We look for the biaxial strain in the (0001) plane at which Li2MgMn3O8 (R-3m) has a band gap of 0.85 eV, within 0.01 eV, and run PBE calculations in VASP to find it. Runs exist only at the following settings: -2.4, -1.6, -0.8 and 0 %.

At 0 %, the first calculation yields 0.96 eV.

A value that is too high at the outermost setting leaves only one direction open. The search therefore tries -0.8 % next and obtains 0.91 eV.

From a linear estimate through the last two points, the target lies near -1.76 %. We take -1.6 %, the nearest setting, and get 0.86 eV.

This lies within the tolerance, so the search stops.

Here, in chronological order, are all the runs covered above.

```
strain (%)  band gap (eV)
0                    0.96
-0.8                 0.91
-1.6                 0.86
```